Adjusting share of S replaced by Te to reach a target lattice parameter a in PtSeS (single layer)

At which share of S replaced by Te does PtSeS (single layer) have a lattice parameter a of 3.6204 Å, to within 0.0100 Å? Calculations with PBEsol in VASP are used to answer this. Runs are possible only at the following settings: 0, 25, 50, 75 and 100 %.

Starting at 25 %, the calculation gives 3.6620 Å. The result lies above the target. To find out which way to move, a second run is made at 75 %, giving 3.7735 Å. The linear estimate through the last two points is about 6 %. At 0 %, the nearest setting available, the result is 3.6145 Å. That is close enough to 3.6204 Å, and the search stops after three runs.